At what pressure does the mean nearest-neighbour distance of SnS (rock salt) reach 2.8375 Å, within 0.0040 Å? We answer this with LC-ωPBE calculations in VASP 6.6.1. Runs are limited to 0, 1.5, 3 and 4.5 GPa, and no intermediate settings are available.

We begin at 0 GPa, which gives 2.8687 Å.

So far the value is too high. It is known that pressure usually brings the atoms closer together. The search therefore moves to 3 GPa, which gives 2.8293 Å.

The target lies between the results at 0 GPa and 3 GPa, so the next run is at 1.5 GPa, between them. It gives 2.8482 Å.

No setting meets the tolerance. The target of 2.8375 Å lies between the results for the neighbouring settings 1.5 GPa and 3 GPa, but neither is close enough. The closer of the two is 3 GPa, with 2.8293 Å, and a straight line between the two results reaches the target at about 2.3 GPa.